# Finding a target formation energy among crystals that contain molybdenum

The question is which of 13 crystals that contain molybdenum comes within 0.02 eV/atom of a formation energy of -0.56 eV/atom. Calculations with PBE+D3(BJ) in VASP check one candidate at a time.

From earlier calculations, the candidates have the following volumes per atom:

```
candidate,volume per atom (Å³)
Mo2TeSe3 (P-3m1),20.8
Mo3Se4 (R-3m),17.6
VMoS4 (P-3m1),16.9
W3MoSe7S (P3m1),19.5
Mo2TeSe2S (P3m1),20.1
W3MoSe4S4 (P-6m2),18.6
TiMoS4 (P2/m),17.8
ReWMo2S8 (Cm),17.2
W2MoTeS5 (Cm),18.6
W3MoSeS7 (P3m1),17.7
WMoSe3S (P3m1),19.2
W2Mo2TeS7 (P3m1),18.1
WMoS4 (P2/m),17.0
```

For crystals that contain molybdenum, earlier results link a larger volume per atom to a higher formation energy in most cases. The search uses this to pick candidates.

1. The candidate WMoS4 goes first and gives -0.71 eV/atom.
2. That is too low, so the next candidate has a larger volume per atom: TiMoS4, at 17.8 Å³. It gives -1.04 eV/atom.
3. The rule of thumb fails for TiMoS4, whose result lies further from the target. Other factors than the volume per atom matter too. Since the value is too low, we choose Mo2TeSe3, whose volume per atom is larger at 20.8 Å³. Its result is -0.56 eV/atom.

This crystal meets the target of -0.56 eV/atom. The search ends after three runs.